The lattice parameter a of Si3Ge4Sn (Amm2) as a function of share of Ge replaced by C

We seek the share of Ge replaced by C for which the calculated lattice parameter a of Si3Ge4Sn (Amm2) equals 3.7890 Å within 0.0900 Å. All runs use PBE in GPAW. Calculations are available only at the following settings: 0, 37.5, 62.5, 87.5 and 100 %.

At 37.5 %, the starting point, the result is 3.6286 Å. This is too low. One run does not show which direction to take, so a second run is made at 0 %, giving 4.0648 Å. Thus no setting qualifies. The target of 3.7890 Å is bracketed by 0 % and 37.5 %, adjacent in the list of settings, and both fall outside the tolerance. Closest: 37.5 %, with 3.6286 Å. Linear interpolation between the two results: about 24 %.